We want the strain along [0001] under uniaxial stress at which HfSiC2 (P3m1) has a volume per atom of 12.91 Å³, to within 0.01 Å³. The runs below use PBEsol in Quantum ESPRESSO 7.5. For this question, the choice is limited to -2, -1, 0, +1 and +2 %, since those are the only settings at which runs are possible.

At 0 %, the result is 12.95 Å³.

The current value is too high, and stretching a crystal usually gives it more volume. This points to −2 % as the next setting. The run gives 12.87 Å³.

Drawing a straight line through the last two results, the target falls at about −1.0 %. The nearest setting we can use is −1 %. It gives 12.91 Å³.

That meets the target within the tolerance, which ends the search after three runs.